The task: find the biaxial strain in the (001) plane at which BaTiO3 (P4mm) has a refractive index of 2.55, to within 0.01. Each run is a PBEsol calculation in VASP. The choice is limited to -2, -1, 0, +1 and +2 %, the only settings at which runs can be made.

At +1 %, the first result is 2.53. The result lies below the target. A second run at +2 % shows which way to go: it gives 2.56. This is within the tolerance, so the search stops here. For exactly 2.55, interpolation between the runs gives about +1.67 %.